This search looks for the biaxial strain in the (100) plane that gives TiO2 (I4_1/amd) a mean nearest-neighbour distance of 1.910 Å, within 0.002 Å. Each run is a calculation with r2SCAN in the unnamed plane-wave code. The calculations could be run only at -3, -2, -1 and 0 %.

We start at 0 %. The result is 1.933 Å. The value stands too high at this point. Because stretching a crystal usually moves its atoms apart, the right move is clear. The search goes to −2 %. There it finds 1.909 Å. It lies within the tolerance of the target. No further run is needed.